Among 12 crystals that contain germanium, one with a band gap of 6.72 eV, within 0.30 eV, was sought. Candidates were calculated one after another with HSE06, using VASP 6.6.1. The crystal structures had been relaxed with r2SCAN before these calculations.

Below, the already known mean atomic mass is listed for every candidate.

| candidate | structure | mean atomic mass (u) |
|---|---|---|
| Si8GeSn3 | P31m | 54.45 |
| SrGe2 | CdI2 type | 77.63 |
| Cu2GeTe3 | Imm2 | 97.09 |
| Sc4HfSi2GeO14 | Cm | 32.32 |
| GaGeSnSb3Te8 | Pm | 117.65 |
| GeC3O8 | C2 | 19.72 |
| Hf2SiGeO8 | I-4m2 | 48.81 |
| GeSn | P2_1 | 95.67 |
| Si7Ge | I-42m | 33.65 |
| SiGe | R-3m | 50.36 |
| CuAgHgGeS4 | Ama2 | 71.61 |
| ZnCu2GeS4 | Ama2 | 49.17 |

For crystals that contain germanium, earlier results indicated that the band gap was mostly smaller where the mean atomic mass was higher. This rule guided the search. SrGe2 was calculated first. Its band gap was 0.00 eV. A candidate with a lower mean atomic mass was needed because the result was too low. GeC3O8, with 19.72 u, gave 6.52 eV. This was the crystal sought, and the search ended after two runs.